The question is which of these 17 films with (010) faces has a surface energy of 0.565 J/m², within 0.070 J/m². The surface energy is calculated with PET-OMat-S+D3(BJ) in UPET, one candidate at a time.

The mean nearest-neighbour distance of each candidate is already known from earlier calculations:

| candidate | crystal structure | film | mean nearest-neighbour distance (Å) |
|---|---|---|---|
| AlB2AsP2(010) | Imm2 | 6.9 Å | 2.05 |
| Al3InSb2P2(010) | Cm | 6.3 Å | 2.45 |
| Al2BAs3(010) | Imm2 | 22.8 Å | 2.22 |
| ScNbSi2(010) | Pmn2_1 | 6.9 Å | 2.50 |
| AlGaInP3(010) | Cm | 8.0 Å | 2.38 |
| Ba3Zn2As4(010) | C2/m | 9.0 Å | 2.70 |
| Li3Al2GaO6(010) | C2/m | 12.8 Å | 1.91 |
| GaIn2SbAs2(010) | Cm | 6.4 Å | 2.57 |
| Sc3InN4(010) | C2/m | 4.9 Å | 2.17 |
| Y2AlGaN4(010) | Cm | 7.0 Å | 1.96 |
| GaInAsP(010) | Cm | 10.3 Å | 2.44 |
| In2CuAuO4(010) | C2/m | 6.6 Å | 1.99 |
| BaCl2(010) | Pnma | 9.3 Å | 3.05 |
| MgSiN2(010) | Pna2_1 | 12.9 Å | 1.80 |
| Al2GaInS6(010) | Cm | 3.7 Å | 2.24 |
| Li2ScBiS4(010) | C2/m | 3.8 Å | 2.40 |
| CeRhAs(010) | Pnma | 8.6 Å | 2.56 |

The choice follows a trend seen in earlier results for films with (010) faces: those with a larger mean nearest-neighbour distance mostly have a lower surface energy.

Starting with Al3InSb2P2(010), the calculated surface energy is 0.822 J/m².

The result is above the target, so I moved to a crystal with a larger mean nearest-neighbour distance, namely GaIn2SbAs2(010) at 2.57 Å. It gives 0.634 J/m².

The value is acceptably close to 0.565 J/m², which makes this crystal the answer.